This memo sets out a search among 13 crystals of space group P-43m for an effective hole mass of 0.121 mₑ within 0.030 mₑ, calculating one candidate at a time with PBE in VASP 6.6.1. The table below lists the minimum direct gap of every candidate, as obtained in earlier calculations.

| candidate | minimum direct gap (eV) |
|---|---|
| SrLi3AlTe4 | 1.43 |
| Zn4TeSe3 | 0.95 |
| B4SbP3 | 0.92 |
| ZnCd3S4 | 1.20 |
| Y2Mg3As4 | 1.71 |
| SiSn3C4 | 1.67 |
| Y2Mg3P4 | 1.77 |
| SiC7 | 2.90 |
| Y2Mg3Sb4 | 1.48 |
| GaAl3As4 | 1.15 |
| Y3SiBrN4 | 2.15 |
| Y2Mg3Bi4 | 1.24 |
| GaIn3P4 | 0.62 |

The selection draws on earlier results for crystals of space group P-43m, in which a larger minimum direct gap has mostly been accompanied by a larger effective hole mass.

GaAl3As4 was calculated first and gives 0.184 mₑ. The value exceeds the target. We therefore moved to Zn4TeSe3, whose minimum direct gap is smaller at 0.95 eV, and obtained 0.196 mₑ. Zn4TeSe3 went the wrong way, against the expected trend. Evidently the minimum direct gap does not decide the matter alone. Being too high, this points towards a smaller minimum direct gap. The candidate B4SbP3, with a minimum direct gap of 0.92 eV, gives 0.292 mₑ. B4SbP3 departs from the rule of thumb, its result lying further from the target, so the minimum direct gap alone is an imperfect guide. Since the value is too high, the search moves to a smaller minimum direct gap and takes GaIn3P4 (0.62 eV), which yields 0.127 mₑ. This crystal meets the requirement, and no further candidates need checking.